To find the biaxial strain in the (010) plane that gives TiSi2 (Cmcm) a mean nearest-neighbour distance of 2.523 Å (within 0.001 Å), we ran a series of PBE calculations in VASP. For this question, the choice is limited to 0, +0.5, +1 and +1.5 %, since those are the only settings at which runs are possible.

Run 1 is at 0 % and yields 2.503 Å.

At this point the result is too low. It is known that stretching a crystal usually moves its atoms apart. Following that, the next run uses +0.5 %, and the value there is 2.513 Å.

The last two runs suggest, by a straight line, a setting of about +1.00 %. At +1 %, the closest available, the result is 2.523 Å.

That meets the target within the tolerance, which ends the search after three runs.